**Shear modulus of crystals of space group I-42m that contain oxygen and selection of a candidate**

For 8 crystals of space group I-42m that contain oxygen, the task is to find one whose shear modulus equals 26 GPa within 1 GPa, by calculating the shear modulus of single candidates in Quantum ESPRESSO 7.5 with PBEsol. Earlier calculations provide the formation energy for every candidate, as shown below.

```
candidate	formation energy (eV/atom)
Rb3TaO8	-1.4918
Li3NbO8	-1.4370
CaLi2GeO4	-2.3365
CaLi2SiO4	-2.7730
Rb2KTaO8	-1.4878
Rb3VO8	-1.3690
Li3BiO4	-1.5148
Li3VO4	-2.4047
```

The choice of candidates is guided by earlier results for crystals of space group I-42m that contain oxygen, in which a higher formation energy mostly goes with a lower shear modulus. Li3VO4 was calculated first and yielded 36 GPa. Since the value was above the target, CaLi2GeO4 was tried next, with a higher formation energy of -2.3365 eV/atom. The result was 47 GPa. Contrary to expectation, CaLi2GeO4 gave a result further from the target, so the formation energy cannot serve as the sole guide. Further candidates are considered. As the last result is too high, Li3BiO4, with a higher formation energy (-1.5148 eV/atom), was calculated next and gave 25 GPa. The target of 26 GPa is thereby met within the tolerance, and this crystal is identified as the one sought.